**The strain along [0001] under uniaxial stress at which Zr3AlMo2N6 (P3m1) reaches the wanted mean nearest-neighbour distance**

The question was at which strain along [0001] under uniaxial stress the mean nearest-neighbour distance of Zr3AlMo2N6 (P3m1) reaches 2.176 Å, to within 0.001 Å. I've tried to answer it with PET-OMAD-S calculations in UPET. The set-up only allows runs at -3, -1.5, 0, +1.5 and +3 %, so I can't check any intermediate values.

The first run, at 0 %, gave 2.179 Å.

Because stretching a crystal usually moves its atoms apart, a value that is too high tells you which side of the range to search. I therefore went to -1.5 % and got 2.176 Å. That falls within the tolerance, so no further runs were needed.